# Matching a set minimum direct gap within a group of crystals that contain arsenic

Calculations with PBEsol in the unnamed code search 17 crystals that contain arsenic for a minimum direct gap of 0.61 eV, within 0.05 eV. One candidate is calculated at a time.

For each candidate, the formation energy was calculated earlier. These values appear below.

| candidate | structure | formation energy (eV/atom) |
|---|---|---|
| Al4GaAs5 | R3m | -0.4127 |
| Ga7As3P4 | R3 | -0.3659 |
| B4Sb3As | Amm2 | 0.3063 |
| AlGa5As6 | R3 | -0.3256 |
| CdSiAs2 | I-42d | -0.1009 |
| Al3Ga5As4P4 | Cm | -0.4071 |
| AlGa2SbAs2 | Imm2 | -0.2391 |
| Al4As3P | Amm2 | -0.4672 |
| AlGa3As2P2 | R3m | -0.3848 |
| Mg2AsI | P3m1 | -0.6432 |
| Ga3SbAsP | Cm | -0.2392 |
| AlIn3As2P2 | R3m | -0.2608 |
| Al3In2AsP4 | R3m | -0.3888 |
| Al3AsP2 | P3m1 | -0.5247 |
| Al2AsP | Pmn2_1 | -0.5047 |
| In3AsP2 | Imm2 | -0.2012 |
| Ga5As3P2 | R3m | -0.3434 |

Earlier results for crystals that contain arsenic suggest a rule. A higher formation energy mostly comes with a smaller minimum direct gap. Candidates were chosen with this in mind.

AlGa2SbAs2 is calculated first. Its minimum direct gap comes out as 0.40 eV.

The value is too low. The search moves to a lower formation energy. AlGa5As6, with -0.3256 eV/atom, gives 0.58 eV.

This crystal is therefore the one sought.